The aim was to find the biaxial strain in the (001) plane at which the density of MnFe2Ni9 (Cmmm) reached 8.647 g/cm³, within 0.008 g/cm³. Calculations with MEAM in LAMMPS 22 Jul 2025 were used. Runs were possible only at -1.5, -1, -0.5 and 0 %.

A first calculation at 0 % returned 8.542 g/cm³. The value so far was too low. Since stretching a crystal usually lowers its density, the next run used −0.5 %, which gave 8.581 g/cm³. The last two results, joined by a straight line, pointed to about −1.35 %. The nearest setting was −1.5 %, which gave 8.662 g/cm³. Results at −1.5 % and −0.5 % lay above and below the target, so −1 % was chosen next, giving 8.621 g/cm³. The target, 8.647 g/cm³, was bracketed by −1.5 % and −1 % but not reached within the tolerance by either. Of the two, −1.5 % was closer and gave 8.662 g/cm³. On a straight line between the results, the target fell at about −1.32 %.